The strain along [001] under uniaxial stress is varied for Na2Zn2SeC (P4mm). The aim is a uniaxial stress of -1.245 GPa, with a tolerance of 0.100 GPa. UPET computes each run with PET-OMat-S. The search is limited to the settings -2.4, -1.2, +1.2 and +2.4 %.

The search begins at +1.2 %. This gives 0.321 GPa.

The value so far is too high. We know that more stretching needs more tensile stress. The next setting is therefore -1.2 %. It gives -0.887 GPa.

A linear estimate puts the target at about -1.9 %. The closest setting we can use is -2.4 %. This yields -1.312 GPa.

This matches the target of -1.245 GPa within the tolerance. The search ends after three runs.